The question is at which strain along [100] under uniaxial stress the mean nearest-neighbour distance of Li2ZnSeO (P4/mmm) reaches 2.153 Å, within 0.001 Å. It is answered by PBE calculations in the unnamed plane-wave code. Only the settings -1.2, 0, +1.2 and +2.4 % can be used for the runs.

At 0 %, a value of 2.163 Å is found in the first run. Because stretching a crystal usually moves its atoms apart, a value that is too high indicates on which side the next setting should lie. The setting -1.2 % was taken and yielded 2.153 Å. This result is accepted, as it falls within the tolerance of the target. The search required two runs.